# Finding the pressure that gives ScGaIn2N4 (P3m1) its target volume per atom

We want the pressure at which the volume per atom of ScGaIn2N4 (P3m1) comes to 14.65 Å³, give or take 0.05 Å³, and we are finding it with PBE in VASP. Runs are only possible at 0, 2.5, 5, 7.5 and 10 GPa.

We started at 10 GPa and got 13.73 Å³. So far the result is too low. Since pressure lowers the volume per atom, we moved to 5 GPa next, and that gave 14.15 Å³. Drawing a straight line through the last two results puts the target near -1.0 GPa. We ran the closest available setting, 0 GPa, and got 14.65 Å³. We are now within the tolerance of the target, so no further runs are needed. In total the search took three runs.